The aim was to find the isotropic strain at which the pressure of RuO2 (rutile) reached -8 GPa, within 2 GPa. Calculations with PBE in the unnamed code were used. Runs were possible only at -1.91, -1.08, +1.26 and +2.33 %.

The first run, at -1.08 %, gave 9 GPa. The value so far was too high. Since compressing the lattice raises the pressure, the next run used +2.33 %, which gave -15 GPa.

The last two results, joined by a straight line, pointed to about +1.34 %. The nearest setting was +1.26 %, which gave -9 GPa. That met the target of -8 GPa within the tolerance, which closed the search.